Matching a set band gap: survey of films that contain oxygen

The task is to find which of 11 films that contain oxygen has a band gap of 1.538 eV, to within 0.200 eV. The band gap is calculated for one candidate at a time with PBE+D4 in CP2K 2026.2.

Previous calculations provide the mean nearest-neighbour distance for each candidate, as follows.

```
candidate         crystal structure                    film  mean nearest-neighbour distance (Å)
Al2O3(0001)                    R-3c                   8.7 Å                                 1.80
Zn3SeO2(10-10)                    –  8 Å, Se at the surface                                 2.04
Zn3SO2(10-10)                     –   8 Å, S at the surface                                 2.02
Bi2TeO2(101)                 I4/mmm                   3.8 Å                                 2.35
Zn3TeO2(10-10)                    –  8 Å, Te at the surface                                 2.08
MgO(11-20)                 P6_3/mmc                   5.2 Å                                 2.00
KBrO3(11-20)                    R3m                   5.9 Å                                 1.92
SiO2(001)                    rutile                   4.0 Å                                 1.66
CaSO4(110)                    F-43m                   9.0 Å                                 1.61
Li2In2S3O(11-20)                  –   8 Å, O at the surface                                 2.21
ZnO(10-10)                        –   8 Å, O at the surface                                 1.92
```

Among films that contain oxygen, a larger mean nearest-neighbour distance has generally gone with a smaller band gap in earlier results, and the search is steered accordingly. The first candidate is Zn3SeO2(10-10), with a band gap of 0.000 eV. This is below the target, so a crystal with a smaller mean nearest-neighbour distance was chosen next: KBrO3(11-20), whose mean nearest-neighbour distance is 1.92 Å. It gives 4.186 eV. From the last two results, a linear estimate puts the target at a mean nearest-neighbour distance of roughly 2.00 Å. Among those left, MgO(11-20) is nearest with 2.00 Å. It yielded 2.859 eV. The value exceeds the target. We therefore moved to Zn3SO2(10-10), whose mean nearest-neighbour distance is larger at 2.02 Å, and obtained 0.000 eV. Search closed after four runs. On the results to date and the rule used to guide the search, the required crystal should have a mean nearest-neighbour distance between 2.00 Å and 2.02 Å. None of the candidates not yet tried falls within that range. The nearest result was that of MgO(11-20), at 2.859 eV.